# Searching films that contain aluminium for a wanted electron affinity

Which of 12 films that contain aluminium has an electron affinity of 4.04 eV, within 0.06 eV? We calculate the electron affinity for one candidate at a time. Each run uses PW91 in SIESTA. The structures used here come from an earlier relaxation with PBEsol. Previous calculations provide the band gap for all candidates. They are listed in the following table.

```
candidate,crystal structure,film,band gap (eV)
Al5In2N7(110),–,"11 Å, In at the surface",0.5
Al2PN(11-20),P3m1,6.9 Å,1.6
AlInSe3(11-20),R3c,13.3 Å,0.9
AlInSi2O7(001),–,"9 Å, In at the surface",2.2
ScAlSi2O7(001),–,"9 Å, Sc at the surface",2.7
AlN(110),–,"11 Å, Al at the surface",2.6
AlInP2(11-20),R3m,8.0 Å,1.5
LiAlO2(001),P4_12_12,4.7 Å,3.6
Al5Ga2N7(110),–,"11 Å, Ga at the surface",2.5
Al3Ga2Sb5(100),C2,9.7 Å,0.5
AlBN2(11-20),R3m,7.1 Å,2.0
Al2GaIn2As5(010),Cm,4.1 Å,1.8
```

We know something about films that contain aluminium from earlier results. When their band gap rises, their electron affinity mostly falls. So a candidate with a larger band gap likely has a smaller electron affinity. First comes AlInSe3(11-20). The calculated electron affinity is 5.01 eV. We are above the target. Next is Al2GaIn2As5(010), with a larger band gap of 1.8 eV. Its result is 3.53 eV. By a straight line through the last two results, we need a band gap of about 1.5 eV. AlInP2(11-20) has 1.5 eV, the nearest value left. Its result is 4.02 eV. The tolerance is met. We have found the crystal we were looking for.